Using r2SCAN+rVV10 in the unnamed code, I look for the share of Se replaced by Te at which the formation energy of ZnBe3Se3S (R3m) equals -0.8174 eV/atom, within 0.0200 eV/atom. For this exercise, runs are possible at 0, 33.3, 66.7 and 100 % only.

At 100 %, the first result is -0.5832 eV/atom.

Too high on the first run, at a setting that cannot be pushed further: so the remaining candidates all lie on one side. The next run uses 66.7 % and gives -0.6869 eV/atom.

A straight line through the last two runs reaches the target at about 25 %. The nearest setting available is 33.3 %, and it gives -0.8106 eV/atom.

The result lies within the tolerance, so I am done after three runs.